Calculations with PET-OMat-S in UPET were run for InNi2Ag (P-6m2) to find the share of Ag replaced by Cu giving a volume per atom of 15.487 Å³, within 0.060 Å³. Calculations were possible only at 0, 33.3, 66.7 and 100 %, so the search was restricted to these settings.

At 66.7 %, the first calculation gave 15.996 Å³. This came out too high, but one run alone did not show the direction, so a second run followed at 0 %, giving 16.644 Å³. The result moved further from the target, so the search switched direction to 100 %, giving 15.511 Å³. This was within the tolerance, and the search ended there.